Matching a wanted change in volume per atom within a set of bismuth-doped crystals

We looked for a crystal with a change in volume per atom of 3.95 %, within 0.10 %, among 15 bismuth-doped crystals. Each candidate was calculated in turn with PET-MAD-S 1.6 in UPET 0.3.1.

Previous calculations supplied the distance to the site's neighbours of all candidates, which are set out in the following table.

| candidate | crystal structure | defect | mean distance to neighbours (Å) |
|---|---|---|---|
| SnPb5Se2S4 | Cm | Bi-doped, cell of 36 atoms | 2.9097 |
| Pb3TeSe2 | C2/m | Bi-doped, cell of 30 atoms | 3.1792 |
| Ge3Sn | P3m1 | Bi-doped, cell of 36 atoms | 2.8199 |
| In3Au2Sn | R3m | Bi-doped, cell of 24 atoms | 2.9584 |
| SrAg4Sb2 | R-3m | Bi-doped, cell of 28 atoms | 3.1380 |
| Sn2Pb3SeS4 | Cm | Bi-doped, cell of 30 atoms | 2.9162 |
| ZrHfCN | P4/mmm | Bi-doped, cell of 32 atoms | 2.4419 |
| SiGe | Imm2 | Bi-doped, cell of 32 atoms | 2.6352 |
| TaSiC2 | P6_3mc | Bi-doped, cell of 32 atoms | 2.2689 |
| Mg3Cu2As2Te | P4/mmm | Bi-doped, cell of 32 atoms | 2.8124 |
| SnPbTe2 | P4/mmm | Bi-doped, cell of 32 atoms | 3.1964 |
| ZrHfTiN3 | P3m1 | Bi-doped, cell of 24 atoms | 2.3784 |
| CuAgHgSnS4 | I-4 | Bi-doped, cell of 32 atoms | 2.6590 |
| Ta3CN2 | R32 | Bi-doped, cell of 24 atoms | 2.4421 |
| Ge3C | P3m1 | Bi-doped, cell of 32 atoms | 2.5968 |

The selection was guided by earlier results for bismuth-doped crystals, in which the change in volume per atom was mostly smaller where the distance to the site's neighbours was larger.

The first crystal calculated was Bi-doped SrAg4Sb2. Its change in volume per atom came out at 0.56 %.

This was too low, so a crystal with a smaller distance to the site's neighbours was taken next: Bi-doped ZrHfCN, whose distance to the site's neighbours was 2.4419 Å. It gave 2.20 %.

As the value was below the target, Bi-doped TaSiC2 was calculated next, having a smaller distance to the site's neighbours, 2.2689 Å. It gave 3.97 %.

After three runs, Bi-doped TaSiC2 was found to meet the target, with 3.97 %.